Task: find the biaxial strain in the (0001) plane at which the minimum direct gap of AlInO3 (R32) reaches 2.860 eV, within 0.020 eV. Each run calculates the minimum direct gap with PBEsol in GPAW 26.7.0. Each run must use one of the following settings: -0.5, 0, +0.5 and +1 %.

The search starts at 0 % with a result of 2.816 eV.

To find the direction from a result that is too low, a second run is made at +1 %, giving 2.658 eV.

A straight line through the last two runs reaches the target at about -0.28 %. The nearest available setting, -0.5 %, gives 2.893 eV.

The results for -0.5 % and 0 % bracket 2.860 eV, and no setting lies between them. Both miss the tolerance. -0.5 % is the closer, at 2.893 eV. A straight line through the two results crosses the target at about -0.29 %.